This search goes through 12 crystals of space group Cm to find one with a formation energy of −1.270 eV/atom, within 0.040 eV/atom. Candidates are calculated one by one with r2SCAN+rVV10, using VASP.

Before choosing, we collect what is already known. Earlier calculations provide the volume per atom for each candidate:

```
candidate   volume per atom (Å³)
Mo4Te5Se2S                23.517
NbWTe4                    26.325
Ge3Sn5O8                  16.392
TiSn2Se3S3                23.713
NaCNO                     13.242
NbMoSe4                   21.236
SrSn3O4                   17.433
Bi3SbSe4S2                27.627
ZnPbSe2                   27.747
Al2Ga2SbN3                16.550
Sn3PbO4                   17.812
GaInS2                    22.141
```

For crystals of space group Cm, earlier results give a useful rule: when the volume per atom is larger, the formation energy is mostly higher too. The choice below follows this rule. The first candidate is Bi3SbSe4S2. Its formation energy comes out as −0.413 eV/atom. The value exceeds the target, so a crystal with a smaller volume per atom comes next. For Sn3PbO4, with 17.812 Å³, the result is −1.296 eV/atom. No further crystals need to be checked, because this result is within the tolerance. This crystal is the one that was looked for.